### A target maximum zone-centre phonon frequency without LO shift among crystals that contain calcium

Using MACE-MPA-0 in MACE 0.3.16, we calculate the maximum zone-centre phonon frequency without LO shift of 15 crystals that contain calcium one at a time until one lies within 20.0 cm⁻¹ of 232.9 cm⁻¹.

The table below lists the volume per atom of each candidate from earlier calculations.

```
candidate   structure  volume per atom (Å³)
CaRu2PbO6       I-42m                12.347
Ca2LaNbO6        Pmm2                17.599
Ca3ZnO4          Cmmm                13.132
CaCoO2         P4/mmm                12.314
CaZrO3         I4/mcm                13.685
NaCaNbBiO6      F-43m                14.880
Ba4CaO5          I4/m                20.311
CaZrTa2O8          C2                12.126
Ca6As2TeC      P4/mmm                31.570
BaCaIrO4         I4mm                14.490
Ba3CaRu2S9      P-3m1                24.363
CaZn2HgS4        P3m1                24.486
CaLi4N2      I4_1/amd                12.826
Ca3GaO          Pm-3m                22.235
CaTa2Pb2       P4/nmm                25.001
```

Among crystals that contain calcium, a larger volume per atom has mostly gone with a lower maximum zone-centre phonon frequency without LO shift in earlier results. The search uses this to choose candidates. First we calculate CaTa2Pb2: the maximum zone-centre phonon frequency without LO shift is 168.9 cm⁻¹. This is too low, so the next candidate has a smaller volume per atom: Ba3CaRu2S9, with 24.363 Å³. It gives 361.3 cm⁻¹. The result exceeds the target. We pick a crystal with a larger volume per atom, CaZn2HgS4 at 24.486 Å³, and obtain 337.5 cm⁻¹. The earlier results narrow the wanted volume per atom to the range from 24.486 Å³ to 25.001 Å³. None of the candidates not yet computed lies inside it, so the search stops here. The result closest to 232.9 cm⁻¹ was that of CaTa2Pb2, 168.9 cm⁻¹.